Selecting from crystals of three elements on the basis of effective electron mass

To find which of 9 crystals of three elements reaches an effective electron mass of 0.31 mₑ within 0.02 mₑ, calculations with PBEsol in VASP are made candidate by candidate.

Earlier calculations provide the band gap for every candidate, as collected in the following table.

| candidate | structure | band gap (eV) |
|---|---|---|
| Lu3GaO6 | R-3 | 3.70 |
| Mg4Te3Se | R3m | 1.88 |
| Li2ZrN2 | P-3m1 | 1.69 |
| Al2InSb3 | I-4m2 | 0.77 |
| Cd3Se2S | Imm2 | 0.60 |
| K7NaSe4 | P-43m | 2.03 |
| Ta3SbO10 | Pmm2 | 1.26 |
| Ca2PbO4 | Pbam | 1.54 |
| Cd2TeS | P-4m2 | 0.43 |

The choice is guided by earlier results for crystals of three elements: in these, a larger band gap mostly comes with a larger effective electron mass. Calculated first, Mg4Te3Se gives 0.19 mₑ. Next, because the value is too low, comes K7NaSe4, whose band gap of 2.03 eV is larger. Its result is 0.31 mₑ. Since this is within the tolerance of the target value, this crystal is the one that was looked for, found after two runs.